This search uses r2SCAN in the unnamed code to find the share of Cl replaced by I at which KCl (rock salt) reaches a band gap of 4.93 eV within 0.06 eV. Only a fixed set of settings is available for the runs, namely 0, 25, 50, 75 and 100 %.

Our first calculation is at 100 %. The result is 4.58 eV. With the starting setting at one extreme and its result too low, the remaining options all lay in one direction. Following that direction, 75 % was run next and gave 4.74 eV. A straight line through the last two runs reaches the target at about 45 %. The nearest available setting is 50 %, which gives 4.90 eV. This result meets the target within the tolerance, so we stopped the search at this point.